The task is to find which of 13 crystals that contain oxygen has a minimum direct gap of 6.8 eV, within 0.1 eV. The minimum direct gap is calculated for one candidate at a time with r2SCAN0 in the unnamed code. The structures used here are those obtained from a relaxation with PBEsol.

The mean atomic mass is already known for every candidate and is listed below.

| candidate | structure | mean atomic mass (u) |
|---|---|---|
| In2O3 | R-3c | 56 |
| YNbPb2O6 | Fm-3m | 69 |
| BaZr2GeO6 | Pmm2 | 49 |
| TiO2 | I4_1/amd | 27 |
| Ce3ZrO8 | C2/c | 53 |
| TiSnPb2O6 | Fm-3m | 68 |
| Na3VO4 | I-42m | 23 |
| LuZr2AlO7 | Imma | 45 |
| La2HfPbO6 | R-3 | 76 |
| TiSiO4 | P2_1 | 23 |
| BaZr2SnO6 | Pmm2 | 53 |
| ScGaCu2O4 | P-3m1 | 38 |
| Na6WSiO8 | P2 | 30 |

In earlier work on crystals that contain oxygen, crystals with a higher mean atomic mass have mostly shown a smaller minimum direct gap. The next candidate is chosen with this in mind.

First, ScGaCu2O4 was calculated, giving 4.8 eV. The result falls short of the target. The next candidate is therefore Na3VO4, whose mean atomic mass is lower at 23 u. Its result was 6.8 eV. This identifies the crystal in question, and no further candidates were examined.